Looking through crystals of space group Cm for a target band gap

I looked for a crystal with a band gap of 1.2 eV, within 0.1 eV, among 17 crystals of space group Cm, working through them one at a time with PBEsol+D3 in SIESTA. Before these calculations, the structures were relaxed with PBEsol.

The table below lists the mean atomic mass of each candidate, which was already known.

```
candidate    mean atomic mass (u)
Al3Ga2InP6                   43.4
AlGaIn4Sb6                  107.2
AlGaIn2AsP3                  61.8
Al2GaN3                      27.6
AlGa5P6                      46.8
Al5As4P                      46.6
AlGaS3                       38.6
Cd7HgSe8                    101.2
Al2GaSbP2                    51.2
AlGa3SbAs3                   72.8
Al2GaAsP2                    43.4
Cd7HgTe8                    125.5
Al3In3As4P2                  65.6
AlGaTe3                      95.9
MgZnCd2S4                    55.3
Al3B2SbAs4                   52.4
Al3In3As2P4                  58.3
```

The choice was guided by earlier results for crystals of space group Cm, where those with a higher mean atomic mass mostly have a smaller band gap.

1. My first choice was AlGa5P6, and its band gap turned out to be 1.5 eV.
2. Since the result was above the target, I moved to Al3In3As2P4, with a higher mean atomic mass of 58.3 u, and got 1.4 eV.
3. On a straight line through the previous two points the target falls at a mean atomic mass of about 81.3 u. Taking the nearest candidate left, AlGa3SbAs3 (72.8 u), gave 0.5 eV.
4. A straight line through the last two results puts the target at a mean atomic mass of about 61.5 u. Of the crystals left, AlGaIn2AsP3 comes nearest, at 61.8 u, and it gave 1.1 eV.

This time the result was 1.1 eV for AlGaIn2AsP3, close enough to 1.2 eV, and four runs had been enough.